# Finding the thickness of a film with (110) faces that gives PbSe (rock salt) a chosen surface energy

At which thickness of a film with (110) faces does the surface energy of PbSe (rock salt) reach 0.33 J/m², within 0.01 J/m²? Calculations with PET-MAD-S 1.6 in UPET 0.3.1 answer this. Calculations are available only at the following settings: 4.4, 8.7, 13.1 and 17.5 Å.

The search begins at 13.1 Å, where the result is 0.31 J/m².

This is too low, and a single run does not show which way to go. So a second run is made at 8.7 Å. It gives 0.28 J/m².

Since the last step went the wrong way, we switch to the other side. At 17.5 Å the result is 0.33 J/m².

This is within the tolerance of the target, so the search ends here.

The table below lists all of these runs in the order in which they were made.

| thickness (Å) | surface energy (J/m²) |
|---|---|
| 13.1 | 0.31 |
| 8.7 | 0.28 |
| 17.5 | 0.33 |